The biaxial strain in the (0001) plane giving AlSb (wurtzite) a mean nearest-neighbour distance of 2.6202 Å (within 0.0030 Å) is sought. Each run uses PBEsol in VASP. Runs are available only at -4.5, -3, -1.5 and 0 %.

First run at 0 % gives 2.6678 Å.

Because stretching a crystal usually moves its atoms apart, a value that is too high calls for a step toward -3 %. Run at -3 %: 2.6221 Å. The result is close enough to 2.6202 Å. Search ends.